**Finding a crystal with a chosen minimum direct gap among crystals of space group P6_3mc**

HSE06@PBE calculations in GPAW, one candidate at a time, are used to find which of 11 crystals of space group P6_3mc has a minimum direct gap of 4.5 eV to within 0.1 eV. The calculations used structures previously relaxed with PBEsol.

Each candidate's mean atomic mass is known in advance, as follows:

<table>
<tr><th>candidate</th><th>mean atomic mass (u)</th></tr>
<tr><td>MgS</td><td>28.18</td></tr>
<tr><td>Zn3HgTe4</td><td>113.39</td></tr>
<tr><td>Si2PbC3</td><td>49.90</td></tr>
<tr><td>SiPb6O8</td><td>93.29</td></tr>
<tr><td>Zn3PbTe4</td><td>114.22</td></tr>
<tr><td>MgZn2O3</td><td>33.84</td></tr>
<tr><td>NbGaC2</td><td>46.66</td></tr>
<tr><td>SiGe</td><td>50.36</td></tr>
<tr><td>ZnBeS2</td><td>34.63</td></tr>
<tr><td>Ca2SiO4</td><td>24.61</td></tr>
<tr><td>CdHgS2</td><td>94.28</td></tr>
</table>

For crystals of space group P6_3mc, earlier results link mean atomic mass and minimum direct gap: where the mean atomic mass is higher, the minimum direct gap is mostly smaller. This sets the order of the search.

Run 1, Ca2SiO4: 4.9 eV. To bring the value down, ZnBeS2 is chosen for its higher mean atomic mass (34.63 u). Result: 4.5 eV. The result is close enough to 4.5 eV, and the search ends with this crystal.